### Search for a given band gap among crystals of space group I4_1/amd

The aim is to identify, among 9 crystals of space group I4_1/amd, a crystal whose band gap is 2.426 eV within 0.100 eV. Calculations with optB88-vdW in SIESTA are performed on one candidate at a time. The table below lists the formation energy of every candidate, taken from earlier calculations.

\begin{tabular}{lr}
\hline
candidate & formation energy (eV/atom) \\
\hline
CaZnO2 & -2.625 \\
YVO4 & -3.387 \\
IrO2 & -0.822 \\
ZnCdO2 & -1.559 \\
ScAsO4 & -2.446 \\
ScVO4 & -3.243 \\
BiVO4 & -2.203 \\
LaVO4 & -3.346 \\
HfO2 & -3.911 \\
\hline
\end{tabular}

Prior results for crystals of space group I4_1/amd suggest that the band gap is mostly smaller where the formation energy is higher, and the search makes use of this relation. The initial candidate, HfO2, gives a value of 4.317 eV. As the result is too high, CaZnO2 is chosen next, its formation energy of −2.625 eV/atom being higher. It produces 2.482 eV. Accordingly, this is the crystal sought, and no further candidates need to be examined.